Which of 11 films with (010) faces has a net spin moment per atom of 0.817 μB, to within 0.060 μB? We calculate the net spin moment per atom with PBEsol in the unnamed code, one candidate at a time.

Below is the mean nearest-neighbour distance of each candidate, taken from earlier calculations.

| candidate | crystal structure | film | mean nearest-neighbour distance (Å) |
|---|---|---|---|
| TaVO4(010) | Cmmm | 10.0 Å | 1.9368 |
| MnCrAs2(010) | Pmc2_1 | 18.2 Å | 2.3507 |
| FeCoNi(010) | Imm2 | 3.5 Å | 2.3813 |
| BaCuF4(010) | Cmc2_1 | 14.3 Å | 2.0824 |
| Na2MnCl4(010) | Pbam | 5.9 Å | 2.5227 |
| Mn2CoNiP2(010) | P2_1/m | 3.4 Å | 2.2581 |
| Nb2Cu3O8(010) | P-1 | 4.8 Å | 1.8526 |
| Fe6Co5Ni(010) | Cmmm | 5.9 Å | 2.3823 |
| Fe2CoNi3B3(010) | – | 8 Å, Co at the surface | 2.0252 |
| Sr3Fe2O5(010) | Immm | 3.8 Å | 2.0592 |
| FeNiB2(010) | Amm2 | 7.1 Å | 1.9242 |

To choose the next candidate, we use a trend seen in earlier results for films with (010) faces: where the mean nearest-neighbour distance is larger, the net spin moment per atom is mostly larger as well.

The first candidate is Fe6Co5Ni(010), and its net spin moment per atom comes out as 2.150 μB. This is too high, so we turn to a crystal with a smaller mean nearest-neighbour distance: FeNiB2(010), whose mean nearest-neighbour distance is 1.9242 Å. It gives 0.282 μB. Joining the last two results by a straight line, we expect the target at a mean nearest-neighbour distance near 2.0554 Å. The closest remaining candidate is Sr3Fe2O5(010) (2.0592 Å), which gives 0.800 μB. This crystal meets the requirement, which completes the search.